Finding a crystal with a given Debye temperature among crystals that contain barium

Among 10 crystals that contain barium, one with a Debye temperature of 230 K, within 10 K, was to be found. Candidates were calculated one at a time with PBEsol in Quantum ESPRESSO. The mean nearest-neighbour distance of each candidate is known from earlier calculations and is listed below.

```
candidate  structure  mean nearest-neighbour distance (Å)
BaCuSF        P4/nmm                               2.4961
Ba2MgWSe6      Fm-3m                               2.7128
BaGaGeH         P3m1                               2.1418
BaLiTeF       P4/nmm                               2.7113
Ba2NCl          R-3m                               2.8975
BaZn2Si2      I4/mmm                               2.6651
BaCaNb2O6      Fm-3m                               2.1838
BaSrLi2P2       Imm2                               2.7613
BaAl4         I4/mmm                               2.8366
Ba2MgWO6       Fm-3m                               2.1311
```

Earlier results for crystals that contain barium show that those with a larger mean nearest-neighbour distance mostly have a lower Debye temperature, and this was used to guide the choice of candidates.

First, BaGaGeH was calculated, with a result of 313 K.

Too high a result was obtained, and the next candidate, BaCuSF, was picked for its larger mean nearest-neighbour distance of 2.4961 Å. Its result is 299 K.

The result exceeded the target, and BaZn2Si2, whose mean nearest-neighbour distance was 2.6651 Å, was chosen for its larger mean nearest-neighbour distance. It gave 377 K.

Against the rule of thumb, BaZn2Si2 took the result further from the target. Evidently the mean nearest-neighbour distance is not the only thing that matters, and the search went on. To bring the result down, Ba2NCl was taken next, as its mean nearest-neighbour distance of 2.8975 Å is larger. It gave 225 K.

The target of 230 K is met within the tolerance, so this crystal is the one that was sought.